Screening crystals that contain scandium for a target longitudinal speed of sound

Which of 9 crystals that contain scandium has a longitudinal speed of sound of 8.0 km/s, within 0.1 km/s? The longitudinal speed of sound is calculated for one candidate at a time with MACE-MPA-0 in MACE. The table below lists the volume per atom of each candidate, taken from earlier calculations.

```
candidate	structure	volume per atom (Å³)
ScAgSO	P3m1	18.468
Sc5Al3N8	P-6m2	12.201
Sc3In2N5	R3m	15.274
La2ScGaO6	Fm-3m	12.654
ScAl2	cubic Laves	18.285
ScPt5	P6/mmm	17.895
YSc2BiO6	P-3m1	14.353
ScPdSi	P-62m	16.564
YScSi2O7	C2/c	12.674
```

In earlier results for crystals that contain scandium, those with a larger volume per atom were mostly the ones with a lower longitudinal speed of sound. This is used to pick the next candidate.

For ScPt5, the first candidate, the result is 4.1 km/s.

For Sc5Al3N8, chosen for its smaller volume per atom of 12.201 Å³ after a result that was too low, the calculation gives 8.7 km/s.

The last two results, joined by a straight line, point to a volume per atom of about 13.067 Å³. Taking YScSi2O7 (12.674 Å³), the closest remaining, gives 7.9 km/s.

This is the crystal that was looked for, and the search ends here.